## Finding the strain along a shortest lattice vector under uniaxial stress that gives SnO (single layer) a chosen band gap

The task was to set the strain along a shortest lattice vector under uniaxial stress so that SnO (single layer) had a band gap of 3.032 eV, within 0.005 eV. Calculations with PBE+D3(BJ) in GPAW answered it. Runs were possible only at 0, +1, +2 and +4 %.

The search began at 0 %, which gave 3.042 eV. The first run had used the setting at one end of the range. Its result was too high. Only settings on one side were left. The next was +1 %. It gave 3.030 eV. That met the tolerance. The search was over after two runs. An interpolation between the runs placed exactly 3.032 eV at about +0.83 %.